**Screening crystals of four elements for a chosen effective hole mass**

Here the question was which of 12 crystals of four elements reaches an effective hole mass of 0.486 mₑ, to within 0.090 mₑ. The candidates were done one after another with r2SCAN in VASP. For the crystal structures, a relaxation with another method, rev-vdW-DF2, was done first. We already have the band gap of each candidate from previous calculations. They are:

| candidate | structure | band gap (eV) |
|---|---|---|
| ScGe2SbTe5 | P3m1 | 0.4 |
| GeBi2Sb2Te7 | P3m1 | 0.4 |
| Ge2SnTeSe2 | P3m1 | 0.5 |
| TiSn4Se2S8 | P3m1 | 0.4 |
| BePbSeS | P6_3mc | 0.5 |
| Sn2Pb2Te3Se | Pm | 0.6 |
| Al2GaBN4 | Pmm2 | 2.4 |
| AlB5P2N4 | P3m1 | 0.9 |
| HgSbI2N | Amm2 | 1.5 |
| WMo3Te5S3 | Pm | 0.9 |
| MgTi2GeO6 | R3 | 1.8 |
| MgPbSeS | P6_3mc | 1.7 |

For crystals of four elements, earlier results suggest a trend: the band gap and the effective hole mass tend to rise together, so those with a larger band gap mostly have a larger effective hole mass. This guides which one to pick.

The search begins with Ge2SnTeSe2. Its effective hole mass is 0.112 mₑ. That is too low, so the next candidate should have a larger band gap: AlB5P2N4, with a band gap of 0.9 eV. It gives 0.455 mₑ. That is close enough to 0.486 mₑ, so the search stops with this crystal.